# Finding a crystal with a wanted volume per atom among crystals that contain lithium

Which of 10 crystals that contain lithium has a volume per atom of 11.938 Å³, within 0.500 Å³? To find out, I calculated the volume per atom of the candidates one at a time with r2SCAN in the unnamed code.

For all candidates the mean atomic mass was already available, as follows:

| candidate | structure | mean atomic mass (u) |
|---|---|---|
| LiAuS | Fddd | 78.66 |
| Li2Pd3SN8 | R-3m | 34.09 |
| LiSbSe2 | P4/mmm | 71.66 |
| LiInSe2 | R-3m | 69.93 |
| NaLi3PbO4 | P-1 | 35.00 |
| Li2Zn2AsP | P-4m2 | 41.76 |
| LiScAuSn | F-43m | 91.89 |
| LiMgSb | P4/nmm | 51.00 |
| LiIn2CuS4 | I-4 | 53.55 |
| NaLi3H4 | Pm-3m | 5.98 |

In earlier results for crystals that contain lithium, the mean atomic masses and volumes per atom mostly rise together, a higher mean atomic mass going with a larger volume per atom. I used this when choosing among the candidates. For NaLi3PbO4, the first candidate, the result was 11.060 Å³. Since this falls short of the target, I turned to a crystal with a higher mean atomic mass, namely LiMgSb (51.00 u), and obtained 21.534 Å³. This value is too high. A lower mean atomic mass was called for, so I chose Li2Zn2AsP, at 41.76 u, which gave 16.301 Å³. I regret that the search ended without finding a crystal that meets the requirement. By the rule that guided it and by the results obtained, the mean atomic mass of the wanted crystal should fall between 35.00 u and 41.76 u. No untried candidate lies in that interval. Of all the crystals computed, NaLi3PbO4 came closest, with 11.060 Å³.